# A crystal among crystals that contain caesium with the target Young's modulus

To find which of 14 crystals that contain caesium has a Young's modulus within 0.8 GPa of 21.8 GPa, I calculated the candidates in turn with PET-MAD-S 1.6, using UPET. Here is the mean nearest-neighbour distance for each candidate, taken from earlier calculations:

| candidate | structure | mean nearest-neighbour distance (Å) |
|---|---|---|
| CsAsTe2 | P4/mbm | 3.049 |
| CsRbSI3Br3 | R3m | 2.898 |
| Cs4Ag2BiSb | Amm2 | 3.298 |
| Cs3KAg2BiSb | Pm | 3.266 |
| Cs3KCl4 | Pm-3m | 3.433 |
| CsRb2KZr2F12 | P3m1 | 2.213 |
| CsSnBrCl2 | P4/mmm | 3.039 |
| CsBr | CsCl type | 3.745 |
| Cs3RbF4 | Cmmm | 2.927 |
| CsTlBr2 | P-3m1 | 3.444 |
| Cs2TiAg2Te4 | P4_2/mcm | 2.960 |
| CsGeI2Cl | P4/mmm | 3.042 |
| CsPbBr3 | cubic perovskite | 3.215 |
| CsHgF3 | cubic perovskite | 2.483 |

Among crystals that contain caesium, a larger mean nearest-neighbour distance has mostly gone with a lower Young's modulus in earlier results. I let that steer which candidate to try.

For CsTlBr2, my first calculation, I got 14.8 GPa. Too low. Next I took CsPbBr3, whose mean nearest-neighbour distance is smaller (3.215 Å), and got 22.0 GPa. That makes this the crystal I was after, matching 21.8 GPa closely enough.